To determine the strain along [010] under uniaxial stress at which Mo4Te2Se5S (Pm) attains an effective hole mass of 1.35 mₑ, within 0.01 mₑ, a series of PBE+D3(BJ) calculations was carried out in GPAW. Only the settings -2.25, -1.5, -0.75 and 0 % can be examined, as the runs are restricted to these values.

The first calculation, at −1.5 %, gives 1.27 mₑ.

The value is too low, but the direction of the required change is not yet known. A calculation at −0.75 % gives 1.21 mₑ.

According to a linear estimate from the last two runs, the target lies near −2.50 %. At −2.25 %, the nearest setting available, the calculation yields 1.35 mₑ.

This lies within the tolerance, and the search ended there.